The runs below search 11 crystals of space group R-3m for one with a density of 6.481 g/cm³, within 0.400 g/cm³. Candidates are taken in turn, and each is calculated with SevenNet-0 in SevenNet.

The following table lists the candidates together with their mean atomic masses, which were available beforehand.

```
candidate    mean atomic mass (u)
ZrAlC2                      35.56
LiBiTe2                    117.78
Zr2TiAl                     64.32
CuW                        123.69
CuPtO2                      72.66
Mg2Mn3AlSe8                 62.30
KBiO2                       70.02
Zr4WC5                      60.88
Ca2Hg3Si                   118.34
MgCdSe2                     73.66
Au4Ru                      177.79
```

For crystals of space group R-3m, earlier results show that the mean atomic mass and the density mostly rise together, with a higher mean atomic mass usually meaning a higher density. This pattern guided which candidates were tried.

For Mg2Mn3AlSe8, the first crystal tried, the result is 4.529 g/cm³. To bring the value up, the search turns to MgCdSe2, which has a higher mean atomic mass of 73.66 u. Its result is 5.466 g/cm³. That result is too low, so the next candidate is a crystal with a higher mean atomic mass: Ca2Hg3Si, whose mean atomic mass is 118.34 u. It gives 8.084 g/cm³. Being above the target, this calls for a lower mean atomic mass. The next candidate is therefore LiBiTe2, whose mean atomic mass of 117.78 u leads to 6.565 g/cm³. That result matches the target of 6.481 g/cm³, so this crystal is the one that was sought.